Goal: an energy above the bulk of 0.909 J/m², within 0.020 J/m², among 9 sheets that contain lead. Method: r2SCAN+rVV10 in the unnamed plane-wave code, applied to one candidate after another. For each candidate, earlier calculations provide the layer spacing. These values are collected below.

```
candidate	form	layer spacing (Å)
PbSnS2	5 layers	5.86
PbSeO3	2 layers	4.22
SnPb3O4	3 layers	5.06
PbBi2Te4	2 layers	14.29
PbI2	3 layers	7.05
SnPbTeSe2	2 layers	10.15
ZnPbO2	4 layers	4.35
PbBr2	2 layers	6.33
SiPbTeC	2 layers	8.44
```

The trend holds within sheets that contain lead. Earlier results link a larger layer spacing to a lower energy above the bulk in most cases. So the layer spacing guides the choice.

The first candidate is PbSnS2. Its energy above the bulk comes out as 0.719 J/m². The last result is too low. So the next candidate has a smaller layer spacing: PbSeO3, at 4.22 Å. It gives 0.902 J/m². That crystal meets the target of 0.909 J/m². The search ends after two runs.